## Tuning the volume per atom of ZrS2 (CdI2 type) by biaxial strain in the (0001) plane

For ZrS2 (CdI2 type), the biaxial strain in the (0001) plane is varied until the volume per atom comes to 22.186 Å³ within 0.030 Å³. Method: PBE+D3(BJ), program: GPAW 26.7.0. Calculations can be carried out at 0, +0.5, +1 and +1.5 % and at no other settings.

The first run is made at 0 %. Result: 21.669 Å³. Result so far: too low. It is known that stretching a crystal usually gives it more volume. Accordingly, +1 % was run next and gave 22.014 Å³. The last two runs, joined by a straight line, put the target near +1.50 %. At +1.5 %, the nearest available setting, 22.184 Å³ is obtained. This falls within the tolerance, so no further settings were tried.

The runs described above are tabulated below in order of execution.

| strain (%) | volume per atom (Å³) |
|---|---|
| 0 | 21.669 |
| 1 | 22.014 |
| 1.5 | 22.184 |